At what biaxial strain in the (0001) plane does Si3Sn (P3m1) have a strain normal to the plane of -0.3 %, within 0.1 %? Calculations with PET-MAD-S 1.6 in UPET answer this. The data cover the settings -2, -1, +1 and +2 % and no others.

Starting at -2 % yields 0.9 %. At this point the value is too high. From physics, a crystal that is stretched in a plane usually gets thinner across it, so +1 % comes next, with a result of -0.4 %. The search is complete after two runs, since the result lies within the tolerance. An exact value of -0.3 % corresponds, by interpolation, to about +0.77 %.